## Screening of crystals that contain boron for a chosen formation energy

Which of 9 crystals that contain boron has a formation energy of -0.1078 eV/atom, within 0.0100 eV/atom? We calculate formation energy for one candidate at a time, at the r2SCAN level with GPAW. For each candidate, the volume per atom from earlier calculations is shown below.

```
candidate    structure  volume per atom (Å³)
Cr2B            I4/mcm                  9.26
OsB2              Pmmn                  9.10
In2B3N5           Imm2                  8.95
Fe3NiB2           Cmcm                  9.06
BAs        zinc blende                 13.70
ReB2              Pmmn                  9.11
AlBPN             P3m1                 11.50
Al2B3As5            C2                 17.08
B3Sb2As          I-4m2                 16.50
```

For crystals that contain boron, earlier results show that a larger volume per atom mostly goes with a higher formation energy. This trend guides the choice of the next candidate.

For ReB2, the first candidate, the calculated formation energy is -0.3916 eV/atom. Since the value is too low, BAs is tried next, having a larger volume per atom of 13.70 Å³. It yields -0.1089 eV/atom. Since this agrees with the target of -0.1078 eV/atom, the search ends with this crystal.